Here, 15 point defects in crystals that contain nitrogen are candidates, and the task is to find one whose maximum gap near the Fermi level is 2.822 eV, within 0.100 eV. Maximum gap near the Fermi level is calculated for each in turn with LDA in CP2K 2026.2.

For the candidates, earlier calculations provide the change in volume per atom listed here.

\begin{tabular}{lrrr}
\hline
candidate & crystal structure & defect & change in volume (\%) \\
\hline
AlGa2In3N6 & P3m1 & O-doped, cell of 48 atoms & 0.293 \\
InAlN2 & P3m1 & O-doped, cell of 36 atoms & 0.722 \\
AlN & wurtzite & 25\% O & 3.325 \\
GaAl3N4 & Pm & Sc-doped, cell of 32 atoms & 2.112 \\
Y2Sc5InN8 & C222 & 20\% Ti & -2.497 \\
Ge3N4 & Fd-3m & O-doped, cell of 28 atoms & 1.093 \\
ZnSiN2 & R3m & S-doped, cell of 28 atoms & 4.099 \\
B6P5N & Cm & 20\% S & 0.008 \\
YSc2InN4 & Pmm2 & 6.25\% C, +2\% biaxial strain in the (001) plane & 0.135 \\
Ca3BN3 & P4/mmm & C-doped, cell of 28 atoms & -0.010 \\
HgCN2 & P2\_1/c & Zn-doped, cell of 32 atoms & -1.880 \\
AlIn2N3 & P-3m1 & 6.25\% Sn & 0.617 \\
Sc3AlN4 & R-3m & 8.33\% Cd & 1.099 \\
Si3N4 & I-43d & S-doped, cell of 28 atoms & 4.459 \\
Y2C3N6 & C2/m & 8.33\% As & 22.042 \\
\hline
\end{tabular}

The choice is guided by earlier results for point defects in crystals that contain nitrogen: those with a larger change in volume per atom mostly have a larger maximum gap near the Fermi level.

1. Starting with C-doped Ca3BN3, the maximum gap near the Fermi level comes out as 1.167 eV.
2. Too low. Next comes S-doped Si3N4, whose change in volume per atom is larger at 4.459 %, and it gives 2.883 eV.

The search is complete, since this crystal's result is within the tolerance.